# Screening crystals of space group R-3m by longitudinal speed of sound

Which of 13 crystals of space group R-3m has a longitudinal speed of sound of 3.007 km/s, to within 0.200 km/s? The longitudinal speed of sound is calculated for one candidate at a time, with PBEsol in Quantum ESPRESSO 7.5.

The mean atomic mass needs no calculation, as it is known for all candidates. It is shown in the table below.

```
candidate,mean atomic mass (u)
GaAlN2,31
LiYS2,40
NaYO2,36
ScAlN2,25
Al4C3,21
RbYO2,52
GeC,42
NaPt2S3,85
NaInO2,42
RbScS2,49
KYO2,40
CaMgO2,24
CaCN2,20
```

Previous work on crystals of space group R-3m shows that a higher mean atomic mass mostly comes with a lower longitudinal speed of sound, which gives us a sensible order in which to try the candidates.

1. For NaInO2, the first candidate, the calculated longitudinal speed of sound is 5.599 km/s.
2. The result is above the target, so we move to a crystal with a higher mean atomic mass. We choose RbYO2 (52 u), which gives 5.514 km/s.
3. This is too high, so the next candidate should have a higher mean atomic mass: NaPt2S3, with 85 u. It gives 3.010 km/s.

As this falls within the tolerance, the search ends with this crystal, after three runs in total.